## The maximum atomic spin moment of MnSiCO (Cm) as a function of biaxial strain in the (001) plane: locating the target

For MnSiCO (Cm), we are looking for the biaxial strain in the (001) plane that gives a maximum atomic spin moment of 4.096 μB within 0.004 μB. Each run is a PBE calculation in VASP 6.6.1. We can carry out the calculations at -1.5, -0.75, 0, +0.75 and +1.5 %, and at no other settings.

The first run, at 0 %, gives 4.058 μB.
This falls short of the target, and a single run gives no direction, so we added a run at −0.75 %. The result is 4.036 μB.
Drawing a straight line through the last two results puts the target near +1.30 %. We ran the closest available setting, +1.5 %, and got 4.097 μB.
That is within the tolerance, so the search ends here after three runs.